**Search over biaxial strain in the (001) plane for a chosen density in Zr2HfTiN4 (P2/m)**

Question: at which biaxial strain in the (001) plane does the density of Zr2HfTiN4 (P2/m) reach 8.15 g/cm³, within 0.02 g/cm³? Answered by calculations with r2SCAN in VASP 6.6.1. Available settings for the runs: 0, +1.2, +2.4 and +3.6 %. No other values can be run.

Initial setting 0 %. Result: 8.51 g/cm³.

With the value too high, +2.4 % is taken next, since stretching a crystal usually lowers its density. Obtained: 8.28 g/cm³.

Straight-line estimate: +3.8 %. Next run at the nearest available setting, +3.6 %. Result 8.16 g/cm³.

The target was 8.15 g/cm³, and this result is within tolerance. Done.

The table gives every run in order of execution.

```json
[
  {"strain (%)": 0, "density (g/cm³)": 8.51},
  {"strain (%)": 2.4, "density (g/cm³)": 8.28},
  {"strain (%)": 3.6, "density (g/cm³)": 8.16}
]
```